A crystal with a target net spin moment per atom among crystals of three elements

The target is a net spin moment per atom of 1.4 μB, within 0.1 μB, among 13 crystals of three elements. Each candidate's net spin moment per atom is calculated in turn with PBE+U in VASP 6.6.1. Previous calculations provide the volume per atom for all candidates, as follows:

| candidate | structure | volume per atom (Å³) |
|---|---|---|
| Gd2MgPt9 | R3m | 18.45 |
| Zr2FeO5 | Cmcm | 14.06 |
| Co2Tc2O7 | I4_1/amd | 11.31 |
| SrCr2O4 | Pmn2_1 | 13.14 |
| Eu2LuGe3 | Fddd | 26.14 |
| Eu2WB2 | P4_2/mnm | 20.88 |
| Eu3AlBi3 | Cmce | 36.06 |
| EuGa2Ni3 | P6/mmm | 15.80 |
| EuPd4Si4 | I4/m | 18.37 |
| EuPd2As2 | P4/mmm | 20.35 |
| Gd4ScRu24 | I-43m | 15.84 |
| GdCr4Ga2 | P4_2/mnm | 16.13 |
| KCo2F7 | Cmmm | 12.92 |

Earlier results for crystals of three elements show that those with a larger volume per atom mostly have a larger net spin moment per atom. I used this to choose the candidates.

The first candidate is Gd4ScRu24, with a net spin moment per atom of 1.0 μB.

The value is too low, so a larger volume per atom is needed. EuPd4Si4, at 18.37 Å³, gives 0.8 μB.

Contrary to expectation from volume per atom, the result for EuPd4Si4 lies further from the target. The search continues with another candidate. Since the value is too low, the next choice is Eu2WB2, whose volume per atom is larger at 20.88 Å³. The result is 2.9 μB.

The last two results give a linear estimate of about 19.09 Å³ for the volume per atom. Among the remaining candidates, Gd2MgPt9 is nearest at 18.45 Å³. It gives 1.2 μB.

A straight line through the last two results puts the target at a volume per atom of about 18.74 Å³. Of those left, EuPd2As2 comes nearest (20.35 Å³), and it gives 1.4 μB.

That meets the target of 1.4 μB, and the search stops after five runs.